## Screening crystals that contain gallium for a chosen band gap

The question in this part is which of 13 crystals that contain gallium has a band gap of 7.6 eV, within 0.2 eV, where the band gap is calculated for one candidate at a time with GLLB-SC in GPAW 26.7.0. All calculations were done on structures that had previously been relaxed with LDA.

Each candidate is listed below together with its mean atomic mass, which was known in advance.

| candidate | structure | mean atomic mass (u) |
|---|---|---|
| Al2GaInO6 | Cm | 33.45 |
| Sc3GaIn2N6 | C2/m | 43.19 |
| GaAlN2 | P3m1 | 31.18 |
| GaSb | zinc blende | 95.74 |
| AlGa2P3 | P3m1 | 43.23 |
| YAlGa2N4 | Pm | 38.92 |
| GaBSbP | P3m1 | 58.32 |
| GaP | zinc blende | 50.35 |
| GaInN2 | Pmn2_1 | 53.14 |
| GaAlAs2 | Cm | 61.64 |
| Al2GaP3 | P3m1 | 36.10 |
| Ga2O3 | C2/m | 37.49 |
| Sc3GaO6 | R3 | 30.06 |

Since earlier results for crystals that contain gallium show that a higher mean atomic mass generally comes with a smaller band gap, this was used as a guide in the search.

I started with GaInN2, and its band gap comes out as 1.4 eV.

The result is too low, which points to a lower mean atomic mass. The next candidate is therefore GaAlN2, with a mean atomic mass of 31.18 u, and it gives 4.8 eV.

Since the result is too low, I chose a crystal with a lower mean atomic mass next, namely Sc3GaO6 (30.06 u), and it gives 7.7 eV.

This is close enough to the target of 7.6 eV, so this crystal is the one that was sought, found after three runs.